Band gap among crystals that contain arsenic

For 10 crystals that contain arsenic, the band gap is calculated successively with PBEsol in VASP until one is found with a value of 0.663 eV, within 0.050 eV.

The mean atomic mass of each candidate is already known and is listed in the following table.

\begin{tabular}{lr}
\hline
candidate & mean atomic mass (u) \\
\hline
Ga2In2As3N (Fmm2) & 75.98 \\
Ag2PbAsI (P3m1) & 124.95 \\
Si3GeAs4SeO (P1) & 55.15 \\
Al2In4As3P3 (Pmm2) & 69.24 \\
TaAsO4 (P-4m2) & 53.31 \\
Al2AsP (Pmc2\_1) & 39.96 \\
NbMo3As4 (Pm) & 85.06 \\
Al4As3P (P-4m2) & 45.46 \\
K2Be2AsP (P-6m2) & 33.69 \\
HfIrAs (half-Heusler) & 148.54 \\
\hline
\end{tabular}

Prior results for crystals that contain arsenic suggest that the band gap is mostly smaller where the mean atomic mass is higher, and the search makes use of this relation.

1. The first candidate is K2Be2AsP, and its band gap comes out at 0.785 eV.
2. Because this value is above the target, the next calculation concerns Al2AsP, whose mean atomic mass is higher, at 39.96 u. It returns 1.559 eV.
3. The calculation for Al2AsP departs from the target rather than approaching it. This indicates that other factors besides the mean atomic mass play a part. The search goes on. As the result is too high, NbMo3As4 is chosen next, its mean atomic mass of 85.06 u being higher. It produces 0.000 eV.
4. A linear estimate based on the last two calculations gives a mean atomic mass of approximately 65.88 u. The search continues with Al2In4As3P3, whose mean atomic mass of 69.24 u is the nearest available, and obtains 0.632 eV.

The result matches the target of 0.663 eV, so this crystal is the one sought, found after four runs.